## Density of GaInS2 (P-6m2) as a function of biaxial strain in the (0001) plane

At which biaxial strain in the (0001) plane does the density of GaInS2 (P-6m2) reach 4.30 g/cm³, within 0.02 g/cm³? Calculations with PBE+D3(BJ) in VASP answer this. Runs are available only at 0, +1.5, +3 and +4.5 %.

At 0 %, the first result is 4.33 g/cm³.

So far the value was too high. The next setting, +1.5 %, lies on the side indicated by the fact that stretching a crystal usually lowers its density. Its result was 4.24 g/cm³.

Settings 0 % and +1.5 % are next to each other and their results enclose the target of 4.30 g/cm³. Neither is close enough. The closer of the two is 0 %, at 4.33 g/cm³. On a straight line between them, the target lies near +0.5 %.